# Screening crystals of three elements for a target minimum direct gap

We look among 9 crystals of three elements for one with a minimum direct gap of 2.217 eV, within 0.090 eV. The candidates are calculated one after the other with PBE+D3, using SIESTA 5.4.2. The crystal structures had been relaxed beforehand with another method, PBE.

The table below gives the mean atomic mass of each candidate, which is known in advance.

| candidate | mean atomic mass (u) |
|---|---|
| Ga3In4P7 (R3m) | 63 |
| Al3As2P (P3m1) | 44 |
| Zn5CdO6 (P3m1) | 45 |
| Mg3B2O6 (Pnnm) | 17 |
| GaAlN2 (Cm) | 31 |
| GaIn3O6 (R3) | 51 |
| Ga5As3P2 (R3m) | 64 |
| AlInO3 (R3c) | 38 |
| ZnSiS3 (R3c) | 38 |

Earlier results for crystals of three elements show that those with a higher mean atomic mass mostly have a smaller minimum direct gap. This guides the choice of the next candidate. For the first candidate, Ga5As3P2, the minimum direct gap comes out at 0.728 eV. The result is below the target. We therefore move to a lower mean atomic mass and take GaIn3O6 (51 u), which gives 1.194 eV. Assuming a straight line through the last two results gives an estimated mean atomic mass of 22 u. Of the candidates still open, Mg3B2O6, with 17 u, is closest. It gives 5.475 eV. The last two results, taken on a straight line, point to a mean atomic mass of about 43 u. We therefore take Al3As2P, whose mean atomic mass of 44 u is nearest, and obtain 2.163 eV. This is the crystal that was sought, so the search stops after four runs.